At which strain along [100] under uniaxial stress does the band gap of Nb2O5 (Cmmm) come to 1.61 eV, within 0.01 eV? This is answered by PBE calculations carried out in VASP. Only -2.4, -1.2, 0, +1.2 and +2.4 % are supported as settings for new runs.

The calculation at 0 % yields 1.54 eV. The value is too low. To find which way to go, a run at −2.4 % is made, giving 1.61 eV. This result lies within the tolerance of the target value, so no further runs were made.